Selection of a crystal with a specified formation energy from crystals of space group I-42m

It was to be determined which of 16 crystals of space group I-42m has a formation energy of −0.46 eV/atom within 0.03 eV/atom. Candidates were calculated one after the other using UPET at the PET-MAD-S 1.6+D3(BJ) level. The mean nearest-neighbour distance of each candidate is known from earlier calculations and is listed below.

| candidate | mean nearest-neighbour distance (Å) |
|---|---|
| Na3PS4 | 2.31 |
| GaInCu2S4 | 2.31 |
| CdCu2GeSe4 | 2.43 |
| Ag3PS4 | 2.24 |
| CdAg2GeTe4 | 2.68 |
| Zn2GeSe4 | 2.39 |
| CdCu2SnSe4 | 2.46 |
| GaCd2CuS4 | 2.35 |
| GaCd2AgS4 | 2.37 |
| Zn2GaCuS4 | 2.29 |
| CdCu2SiSe4 | 2.37 |
| Be2GaCuS4 | 2.16 |
| AgAu2PSe4 | 2.38 |
| AlAgHg2Te4 | 2.69 |
| Cu2HgSiS4 | 2.23 |
| Zn2GeS4 | 2.25 |

Among crystals of space group I-42m, a larger mean nearest-neighbour distance has mostly been found together with a higher formation energy in earlier results. The choice of the next candidate is guided by this.

A first calculation for GaCd2AgS4 gave −0.78 eV/atom. Since the last result was too low, a candidate with a larger mean nearest-neighbour distance was taken. For CdCu2SnSe4 (2.46 Å), −0.43 eV/atom was obtained. This crystal meets the tolerance and is recorded as the result of the search, which required two runs.